Among 14 crystals of space group Imm2 that contain oxygen, which one has a density equal to 3.9 g/cm³, to within 0.2 g/cm³? We answer this by calculating the density of candidates in turn, using PBEsol in VASP 6.6.1. We start from the following table, which gives the known mean atomic mass of each candidate.

| candidate | mean atomic mass (u) |
|---|---|
| ScAl2GaO6 | 26.5 |
| CaMgTi2O6 | 25.6 |
| BaSrMgO3 | 49.5 |
| TiSnPb2O6 | 67.7 |
| Cu2SnO3 | 49.0 |
| NaLi2N3O6 | 14.6 |
| ScGaCu2O4 | 38.2 |
| LuYSc2O6 | 45.0 |
| K2TaNbO6 | 44.8 |
| Si2SnPbO8 | 42.5 |
| BaSrNiO3 | 55.3 |
| Cs3KAg4O4 | 77.8 |
| HfTaSiO6 | 53.7 |
| Hf2SiPbO8 | 60.0 |

In earlier results for crystals of space group Imm2 that contain oxygen, those with a higher mean atomic mass have mostly had a higher density, so we choose candidates with this in mind.

Starting with Hf2SiPbO8, the calculation gives 8.6 g/cm³. Too high, so a lower mean atomic mass is wanted. We take NaLi2N3O6 (14.6 u), which yields 2.2 g/cm³. A straight line through the last two results puts the target at a mean atomic mass of about 26.7 u. Of the candidates left, ScAl2GaO6 (26.5 u) comes nearest, and it gives 4.7 g/cm³. Drawing a straight line through the two most recent results, we expect the target near a mean atomic mass of 22.7 u. The closest remaining candidate is CaMgTi2O6, at 25.6 u, which yields 4.0 g/cm³. With this result we have found the crystal sought, and the search ends.